Choosing among films that contain tungsten by their surface energies

Problem: find a crystal among 13 films that contain tungsten with a surface energy of 1.00 J/m², within 0.10 J/m². Method: calculate the surface energy with PET-OMAD-S in UPET, candidate by candidate. Earlier calculations give the mean nearest-neighbour distance of each candidate, as listed in the table below.

\begin{tabular}{lrrr}
\hline
candidate & crystal structure & film & mean nearest-neighbour distance (Å) \\
\hline
Ti2W3(100) & C2/m & 6.4 Å & 2.5839 \\
ZnWO4(001) & P2/c & 10.0 Å & 1.8360 \\
W3Si4Ge2(100) & C2/m & 11.9 Å & 2.4955 \\
W3Mo2(100) & C2/m & 6.4 Å & 2.5873 \\
W4Mo(010) & Fmmm & 6.8 Å & 2.6735 \\
WSiC2(11-20) & R3m & 9.3 Å & 1.8881 \\
WSiGe(001) & C2/m & 18.1 Å & 2.5938 \\
IrW(100) & Pmma & 8.9 Å & 2.6366 \\
WMoO4(010) & Cmmm & 10.5 Å & 1.9438 \\
TaWN2(11-20) & P-6m2 & 5.8 Å & 2.0761 \\
TaAgW3(010) & Cm & 6.8 Å & 2.6677 \\
W2Mo(001) & Fmmm & 13.4 Å & 2.6728 \\
IrWO4(010) & Cmmm & 6.7 Å & 1.9555 \\
\hline
\end{tabular}

Among films that contain tungsten, a larger mean nearest-neighbour distance mostly goes with a higher surface energy, according to earlier results. We use this to choose the next candidate.

The first candidate is WSiC2(11-20), with a surface energy of 2.22 J/m².

Too high. A smaller mean nearest-neighbour distance should help, so the next candidate is ZnWO4(001), with a mean nearest-neighbour distance of 1.8360 Å. It gives 1.03 J/m².

This is the crystal we were looking for, so the search ends here.